Looking for the pressure that gives LuYZrTa (Pmm2) a Fermi velocity of 2.61 ×10⁵ m/s (within 0.03 ×10⁵ m/s). Using TPSS in VASP. Relaxation was done separately, with r2SCAN. The available settings are 0, 2, 4 and 8 GPa. Nothing in between can be run.

At 0 GPa the value is 2.42 ×10⁵ m/s.
The first run used the setting at one end of the range. Its value was too low. Only settings on one side are left, so 4 GPa is next. It gives 2.55 ×10⁵ m/s.
Still short of target. Pushed on to 8 GPa. Result is 2.71 ×10⁵ m/s.
The search ends here. The results for 4 GPa and 8 GPa bracket 2.61 ×10⁵ m/s, but both miss the tolerance. 4 GPa comes closest with 2.55 ×10⁵ m/s. A line through the two results hits 2.61 ×10⁵ m/s near 5.5 GPa.

Table of runs, in order:

```
pressure (GPa)  mean Fermi velocity (×10⁵ m/s)
0                                         2.42
4                                         2.55
8                                         2.71
```